The question now is at which biaxial strain in the (0001) plane the maximum atomic spin moment of ZrVSe2S2 (P-3m1) reaches 1.091 μB, to within 0.010 μB. I answer it with rev-vdW-DF2 calculations in VASP 6.6.1. The runs I have available cover -2, -1, 0, +1 and +2 % and nothing in between.

Starting at +1 %, I find 1.140 μB. Too high, then. I do not yet know which way to move, so I try +2 %, which gives 1.178 μB. From a straight line through the two latest points I estimate about -0.3 %. So I run at 0 %, the nearest setting available, and find 1.093 μB. This is close enough to the target of 1.091 μB, and the search ends after three runs.